**Tuning the maximum zone-centre vibration frequency of ThSeO (P4/nmm) by share of Se replaced by S**

To find the share of Se replaced by S that gives ThSeO (P4/nmm) a maximum zone-centre vibration frequency of 483.9 cm⁻¹ (within 2.0 cm⁻¹), we ran a series of r2SCAN calculations in the unnamed code. Only the settings 0, 25, 50, 75 and 100 % can be used here, so any value in between has to be judged from these runs.

A first calculation at 75 % returns 509.6 cm⁻¹. Since the value is too high and one run says nothing about direction, we add a run at 25 %, which yields 496.1 cm⁻¹. The direction was right, but the step was too short. The next run, further on at 0 %, gives 483.7 cm⁻¹. This falls inside the tolerance, so no further runs are needed. In total the search took three runs. Exactly 483.9 cm⁻¹ corresponds, by interpolation between the runs, to about 0.4 %.